## Selecting a crystal by ionisation energy among films that contain sulfur

Task: among 8 films that contain sulfur, find one with an ionisation energy of 5.32 eV (tolerance 0.04 eV). Method: PBEsol, in CP2K 2026.2, one candidate per run. Structures: relaxed with PBE before these calculations. For each candidate, the band gap is already available from earlier calculations:

| candidate | crystal structure | film | band gap (eV) |
|---|---|---|---|
| MgZn4S5(11-20) | – | 8 Å, S at the surface | 2.54 |
| MgPbSeS(11-20) | R3m | 4.0 Å | 2.34 |
| MgZnCd2S2O2(110) | Amm2 | 8.7 Å | 1.17 |
| Si2SO3(0001) | – | 7 Å, S at the surface | 2.70 |
| NaBiSeS(100) | Pmn2_1 | 8.4 Å | 0.56 |
| CdHgTeS(11-20) | P3m1 | 8.9 Å | 1.04 |
| HfPbS3(010) | Pnma | 7.6 Å | 1.88 |
| TaTlS3(010) | Pnma | 7.1 Å | 2.02 |

Trend for films that contain sulfur from earlier results: larger band gap, mostly higher ionisation energy. The candidates are chosen accordingly. The first candidate is NaBiSeS(100). Its ionisation energy: 4.47 eV. Too low. Next candidate, larger in band gap: MgZnCd2S2O2(110) (1.17 eV), with 5.59 eV. The last two results, joined by a straight line, place the target near a band gap of 1.02 eV. CdHgTeS(11-20), with 1.04 eV, comes nearest and gives 5.32 eV. The target is 5.32 eV, and this crystal meets it. Total: three runs.